Target: a minimum optical phonon frequency of 151.1 cm⁻¹ for MgGeN2 (P3m1), within 0.4 cm⁻¹. Setting to vary: strain along [0001] under uniaxial stress. Each value is calculated with MACE-MPA-0 in MACE 0.3.16. The setting is limited to a fixed set. It can take -1.5, 0, +1.5 and +3 %, and nothing in between.

First run: +1.5 %. Result: 148.3 cm⁻¹. That is below the target. A single run cannot tell the direction, so we also try +3 %. It gives 146.1 cm⁻¹. The linear estimate from the last two runs is about -0.4 %. We take 0 %, the closest available setting. The result is 151.0 cm⁻¹. This meets the target of 151.1 cm⁻¹. The search took three runs.